### Search for a target ionisation energy among films with (010) faces that contain oxygen

Calculations with r2SCAN in VASP are used to find which of 15 films with (010) faces that contain oxygen has an ionisation energy of 7.74 eV to within 0.20 eV, treating one candidate at a time. The following table gives, for each candidate, the mean nearest-neighbour distance taken from earlier calculations.

| candidate | crystal structure | film | mean nearest-neighbour distance (Å) |
|---|---|---|---|
| SiGeO4(010) | Cmmm | 12.3 Å | 1.7901 |
| NaMoO3F(010) | P2_1/m | 7.4 Å | 1.8991 |
| ZrGeO4(010) | P2_1/c | 9.3 Å | 1.8661 |
| LaLuO3(010) | P2_1/m | 5.6 Å | 2.1849 |
| MgV2O6(010) | C2/m | 6.9 Å | 1.7183 |
| V2CdO6(010) | C2/m | 5.4 Å | 1.7442 |
| AlAgO2(010) | Pna2_1 | 10.3 Å | 1.8744 |
| SiO2(010) | Cc | 13.1 Å | 1.5815 |
| KTlO(010) | C2/m | 5.4 Å | 2.3374 |
| Zr2HfTiO8(010) | Cmmm | 10.3 Å | 1.9882 |
| Ta2O5(010) | Cmmm | 6.5 Å | 1.9274 |
| LiBO2(010) | P2_1/c | 10.9 Å | 1.4856 |
| ZnCdO2(010) | Cm | 5.1 Å | 1.9705 |
| RbO(010) | Immm | 11.9 Å | 2.1416 |
| KClO3(010) | P2_1/m | 5.6 Å | 1.7166 |

For films with (010) faces that contain oxygen, the ionisation energy is mostly lower where the mean nearest-neighbour distance is larger, according to earlier results. This relation informs the selection.

Beginning with KTlO(010), the calculation yields an ionisation energy of 3.34 eV.

Because the result lies below the target, the choice falls on a crystal with a smaller mean nearest-neighbour distance, namely SiGeO4(010) (1.7901 Å). The calculated value is 8.14 eV.

Joining the last two results by a straight line places the target near a mean nearest-neighbour distance of 1.8357 Å. Among the candidates left, ZrGeO4(010) (1.8661 Å) is the closest, and its calculation yields 7.91 eV.

This satisfies the tolerance, so the crystal is the one sought. The search required three runs in total.